## Screening films that contain platinum by density of states near the Fermi level

Which of 16 films that contain platinum has a density of states near the Fermi level of 1.24 states/eV per atom, within 0.06 states/eV per atom? To find out, I calculated the density of states near the Fermi level with r2SCAN in the unnamed code for one candidate after another.

The table below lists the mean nearest-neighbour distance of each candidate, taken from earlier calculations.

| candidate | crystal structure | film | mean nearest-neighbour distance (Å) |
|---|---|---|---|
| MgPd2Pt5(100) | I4/mmm | 5.8 Å | 2.7140 |
| NiPtGe(100) | Pmmn | 9.8 Å | 2.3536 |
| Pt2Si3(0001) | P6_3/mmc | 18.1 Å | 2.4393 |
| PdPtGe2(100) | Pmn2_1 | 5.5 Å | 2.4630 |
| PdPt2(110) | I4/mmm | 7.8 Å | 2.7272 |
| Pt2SiGe(100) | Pmma | 5.0 Å | 2.4369 |
| PtRu3(100) | Imm2 | 6.8 Å | 2.5671 |
| CoPtSi2(010) | Pmc2_1 | 5.9 Å | 2.2609 |
| PtRh(10-10) | R-3m | 3.9 Å | 2.6279 |
| Pt6Si3GeSn2(100) | – | 8 Å, Sn at the surface | 2.4667 |
| Ti2NiPtSi2(100) | Pmn2_1 | 3.7 Å | 2.4012 |
| PtSi(100) | Pnma | 11.2 Å | 2.3862 |
| PtRu2(010) | Immm | 7.6 Å | 2.5996 |
| MgNbPt2(110) | P4/mmm | 6.1 Å | 2.7555 |
| Al2Pt(311) | – | 7 Å, Al at the surface | 2.4651 |
| InPt3(111) | Cu3Au type | 11.5 Å | 2.7957 |

In my earlier results for films that contain platinum, those with a larger mean nearest-neighbour distance mostly also have a higher density of states near the Fermi level. I used this to guide the choice, but only within films that contain platinum.

For the first candidate, PdPt2(110), I obtained 1.67 states/eV per atom. Too high. I picked PtRu2(010) next, with a smaller mean nearest-neighbour distance of 2.5996 Å, and obtained 1.36 states/eV per atom. A straight line through the last two results puts the target at a mean nearest-neighbour distance of about 2.5502 Å. Of the candidates left, PtRu3(100) comes nearest with 2.5671 Å, and it gave 1.20 states/eV per atom. That matches the target of 1.24 states/eV per atom within the tolerance, which makes this crystal the one sought. The search took three runs.